# Screening crystals that contain selenium by band gap

Which of 10 crystals that contain selenium has a band gap of 1.226 eV, to within 0.060 eV? The band gap is calculated with LDA in GPAW 26.7.0, one candidate at a time. Before these calculations, each structure was relaxed using PBEsol. Known in advance for every candidate is its mean atomic mass, given here.

| candidate | structure | mean atomic mass (u) |
|---|---|---|
| ZnWSe4 | P2/c | 94.2 |
| Zn3CdSeS3 | P3m1 | 60.5 |
| Mg3ZnSe4 | Pm-3m | 56.8 |
| Zn6SeS5 | P3m1 | 52.6 |
| Ba2CuMoSe6 | I4/m | 90.8 |
| CuAg2AsSe4 | Aem2 | 83.8 |
| Sn4TeSeS2 | Pm | 93.2 |
| InSe | I4/mcm | 96.9 |
| Mg3ZnSe2S2 | P3m1 | 45.0 |
| Mg3CdHgSe4S | Pm | 73.4 |

In earlier results for crystals that contain selenium, the band gap was mostly smaller where the mean atomic mass was higher. This rule, limited to crystals that contain selenium, informs the selection.

For Zn6SeS5, the first candidate, the band gap is 1.494 eV. Above the target, so the search moves to a higher mean atomic mass. Zn3CdSeS3, with 60.5 u, gives 1.223 eV. This is the crystal that was looked for, so the search ends here.